# Picking one of the crystals that contain nitrogen by its Fermi velocity

Question: which of 10 crystals that contain nitrogen reaches a Fermi velocity of 6.74 ×10⁵ m/s, within 0.30 ×10⁵ m/s? Candidates are taken one by one and calculated with rVV10 in VASP 6.6.1.

From previous calculations, the mean nearest-neighbour distances of the candidates are:

```
candidate	mean nearest-neighbour distance (Å)
ZrHfN2 (R3m)	2.135
ScBN2 (P-6m2)	1.846
TaN (rock salt)	2.231
CrBN2 (P-6m2)	1.671
In2PN (P-6m2)	2.351
AlGaSbN (P3m1)	2.135
HfTiN2 (R3m)	2.045
ZrNbN2 (P4/mmm)	2.273
ThN (rock salt)	2.612
TaNbN (P3m1)	2.202
```

In previous results for crystals that contain nitrogen, the Fermi velocity is mostly higher when the mean nearest-neighbour distance is larger. That trend guides which candidate to try.

The search begins with In2PN, whose Fermi velocity is 2.24 ×10⁵ m/s. Too low, so a larger mean nearest-neighbour distance is wanted next. ThN, with 2.612 Å, gives 6.92 ×10⁵ m/s. ThN comes out at 6.92 ×10⁵ m/s, close enough to 6.74 ×10⁵ m/s. In total two runs were needed.